The aim of this series of runs is to find the pressure at which the lattice parameter a of AlRu (CsCl type) reaches 2.9254 Å, within 0.0010 Å. Each run is an LDA calculation in Quantum ESPRESSO 7.5. Calculations in this data set can be run only at 0, 2.5, 5 and 7.5 GPa, and no intermediate settings are available.

A first calculation at 0 GPa returns 2.9545 Å. The result up to here was too high. Given that pressure usually shortens the lattice parameters, the appropriate next setting was 2.5 GPa, and it gave 2.9442 Å.

According to a linear estimate based on the last two runs, the target is reached at about 7.1 GPa. The nearest available setting is 7.5 GPa, where the result is 2.9248 Å. The result falls within the tolerance around the target 2.9254 Å, which ended the search after three runs.